### Search for the strain along [0001] under uniaxial stress that gives Ta3FeS6 (P6_322) a target maximum atomic spin moment

At which strain along [0001] under uniaxial stress does the maximum atomic spin moment of Ta3FeS6 (P6_322) come to 0.40 μB, within 0.01 μB? Calculations with PBEsol, run in the unnamed plane-wave code, are used to answer this. The available settings are limited to -1.5, -1, -0.5 and 0 %.

At −1.5 %, the first result is 0.31 μB.

The result from the first run, made at one end of the settings, is too low. The search is thus confined to one side, and −1 % follows. The value obtained is 0.34 μB.

The last two runs, joined by a straight line, point to about 0.00 %. At 0 %, the nearest available, 0.40 μB is obtained.

This result lies within the tolerance, so no further runs are needed. Total: three runs.

The runs are collected in the following table, in the order in which they were carried out.

| strain (%) | max. spin moment of an atom (μB) |
|---|---|
| −1.5 | 0.31 |
| −1 | 0.34 |
| 0 | 0.40 |